Adjusting the strain along [001] under uniaxial stress to reach a required minimum direct gap of HfZnCu2Se4 (I-4)

At which strain along [001] under uniaxial stress does the minimum direct gap of HfZnCu2Se4 (I-4) come to 1.43 eV, within 0.01 eV? This was determined from PBEsol calculations in VASP 6.6.1. The available settings are limited to -2, -1, 0, +1 and +2 %.

The initial run was done at 0 % and yields 1.36 eV. As the result is too low and the direction is not yet clear from one point, −1 % was tried as well. This gives 1.41 eV. The change was in the right direction but too small, so the next run was made further on, at −2 %. This gives 1.43 eV. With this, the tolerance is satisfied and the search was stopped.